The task for MgAl2O4 (spinel) is to find the pressure that brings its lattice parameter a to 8.0705 Å, within 0.0030 Å, using PET-OMAD-S calculations in UPET. Only 0, 1.5, 3 and 4.5 GPa are available as settings for the runs.

Run 1, at 0 GPa, comes out at 8.1115 Å.

Current result is too high, and pressure usually shortens the lattice parameters. That points to 1.5 GPa, which comes out at 8.0899 Å.

From the last two runs, a linear estimate gives roughly 2.8 GPa. The closest setting that can be run is 3 GPa, and it yields 8.0689 Å.

Close enough to 8.0705 Å. Done after three runs.